## Finding a crystal with a chosen minimum direct gap among crystals that contain indium

The question: which of 8 crystals that contain indium has a minimum direct gap of 0.484 eV, within 0.020 eV? The minimum direct gap is calculated with vdW-DF-cx in VASP 6.6.1, one candidate at a time. These calculations use structures that were relaxed with PBE+D3(BJ).

Each candidate's mean atomic mass is known in advance, as follows:

```
candidate          mean atomic mass (u)
In2S3 (P-3m1)                     65.16
InBi2SbS6 (Cm)                    84.69
In2Cd2O5 (P-3m1)                  59.38
In2SeS (P-3m1)                    85.17
In3Se2S (Cm)                      89.08
GaIn3Te2Se2 (Cm)                 103.42
InS (R3m)                         73.44
InBi2SbTe4S2 (Pm)                122.91
```

The trend holds within crystals that contain indium. Earlier results link a higher mean atomic mass to a smaller minimum direct gap in most cases. So the mean atomic mass guides the choice.

We start with InS. The result is 0.646 eV.

Above the target, so we move to a higher mean atomic mass. In2SeS (85.17 u) yields 0.482 eV.

This is the crystal we were looking for. Its result matches the target, 0.484 eV.